For Mn3Ni2PtSb3 (P3m1), the biaxial strain in the (0001) plane was sought at which the volume per atom equalled 16.888 Å³ to within 0.030 Å³. The runs used PBEsol in VASP 6.6.1. Runs were possible only at the following settings: -3, -2, -1 and 0 %.

A first calculation was made at 0 %. The result was 17.392 Å³.

The run left the value too high. As stretching a crystal usually gives it more volume, the setting was moved to -1 %, and the result was 17.218 Å³.

A linear estimate from the last two runs put the target at about -2.9 %, so the next run was made at the nearest available setting, -3 %. It gave 16.871 Å³.

This value was accepted as within the tolerance, which ended the search.